We search for the strain along [110] under uniaxial stress that brings the band gap of AlP (zinc blende) to 1.26 eV within 0.01 eV, using LDA in GPAW. We can run calculations only at 0, +1.2, +2.4 and +3.6 %.

The search begins at 0 %, which gives 1.42 eV. The search opens at the extreme end of the range, and the result there is too high. That leaves settings on one side only. We run +2.4 % next and obtain 1.26 eV. This is close enough to 1.26 eV to meet the tolerance, so no further runs follow.